### Matching a target longitudinal speed of sound within a set of crystals of space group P2/m that contain oxygen

The target is a longitudinal speed of sound of 5.684 km/s ± 0.100 km/s. Among 14 crystals of space group P2/m that contain oxygen, candidates are calculated one by one using MACE-MPA-0 (MACE 0.3.16). For each candidate, the volume per atom is available from earlier calculations and is given in the table below.

```
candidate     volume per atom (Å³)
Ti3TaO8                       11.1
ScInCu2O4                     13.8
TiNbV2O8                      11.1
SrLi8MgB4O12                  10.2
Ca4SnPbO8                     13.9
BaSrAs4O12                    13.6
AlInCu2O4                     12.3
SrZrNbPbO6                    14.1
GeSn3O8                       11.8
IrRu3O8                       11.0
BaSrSb4O12                    15.7
NaLiMn2O4                     10.7
BaSrBi4O12                    17.7
Pb4TeSeSO                     28.3
```

Candidates are ordered using a trend found earlier for crystals of space group P2/m that contain oxygen, in which a larger volume per atom mostly goes with a lower longitudinal speed of sound.

The first calculation, for Ti3TaO8, yields 7.101 km/s. The next candidate, BaSrSb4O12, has a larger volume per atom of 15.7 Å³, chosen because the last result was too high. Its result is 5.220 km/s. From a linear fit to the last two results, the target corresponds to a volume per atom near 14.6 Å³. SrZrNbPbO6, at 14.1 Å³, is calculated next: 5.720 km/s. With this result, the crystal matching the target of 5.684 km/s is found.